We search for the uniaxial strain along x that brings the minimum direct gap of BN (wurtzite) to 8.17 eV, within 0.02 eV, using PBE calculations in the unnamed plane-wave code. The available settings are limited to 0, +0.6, +1.2, +1.8, +2.4 and +3 %.

We start at 0 % and obtain 8.23 eV.

With the value of the first run too high at the extreme setting, the search can proceed in one direction only. It continues with +1.8 %, giving 8.01 eV.

A straight line through the last two runs reaches the target at about +0.49 %. The nearest available setting, +0.6 %, gives 8.18 eV.

This lies within the tolerance, and the search is complete.